**Finding the pressure that gives NiCu4Ag2 (I4mm) a set mean nearest-neighbour distance**

At which pressure does the mean nearest-neighbour distance of NiCu4Ag2 (I4mm) come to 2.50 Å, within 0.01 Å? We find out with PET-OMat-S in UPET 0.3.1. We can run the calculation only at 0, 4, 8, 12 and 16 GPa.

We start at 12 GPa. The result is 2.48 Å. Here pressure usually brings the atoms closer together. Our result is too low, so 8 GPa is the sensible next step. It yields 2.50 Å. The result is within the tolerance, so no further run is needed.